The surface energy of 9 films that contain niobium is to be calculated with PBE in VASP, one candidate at a time, until one meets 1.615 J/m² within 0.090 J/m².

For each candidate, the mean nearest-neighbour distance has already been calculated, and these values are collected in the following table.

```json
[
  {"candidate": "Hf2NbN3(10-10)", "crystal structure": "P-3m1", "film": "5.5 Å", "mean nearest-neighbour distance (Å)": 2.0682},
  {"candidate": "LuNbO4(001)", "crystal structure": "P2_1", "film": "16.0 Å", "mean nearest-neighbour distance (Å)": 2.0118},
  {"candidate": "TaNbO5(010)", "crystal structure": "P2_1/m", "film": "5.8 Å", "mean nearest-neighbour distance (Å)": 1.8752},
  {"candidate": "NbCrO4(110)", "crystal structure": "I4_1md", "film": "7.0 Å", "mean nearest-neighbour distance (Å)": 1.9055},
  {"candidate": "Ta2Nb3N5(100)", "crystal structure": "C2", "film": "5.2 Å", "mean nearest-neighbour distance (Å)": 2.0773},
  {"candidate": "LaNbO4(001)", "crystal structure": "I4_1/a", "film": "5.9 Å", "mean nearest-neighbour distance (Å)": 1.9503},
  {"candidate": "ZrNbZn2(010)", "crystal structure": "Amm2", "film": "7.9 Å", "mean nearest-neighbour distance (Å)": 2.6407},
  {"candidate": "TaNbTc2(110)", "crystal structure": "Heusler", "film": "9.0 Å", "mean nearest-neighbour distance (Å)": 2.6757},
  {"candidate": "ZrNbCN(110)", "crystal structure": "P4/mmm", "film": "9.1 Å", "mean nearest-neighbour distance (Å)": 2.1878}
]
```

Among films that contain niobium, a larger mean nearest-neighbour distance has mostly gone with a higher surface energy in earlier results, which helped direct the search.

For the first candidate, TaNbO5(010), the calculation gives 0.613 J/m².

The value falls short of the target, so the next candidate has a larger mean nearest-neighbour distance. This is ZrNbCN(110), with 2.1878 Å, and it gives 1.241 J/m².

The result is below the target, so ZrNbZn2(010), with a larger mean nearest-neighbour distance of 2.6407 Å, is calculated next and gives 1.595 J/m².

Its value matches the target of 1.615 J/m² within the tolerance, so this crystal is the one the search was looking for.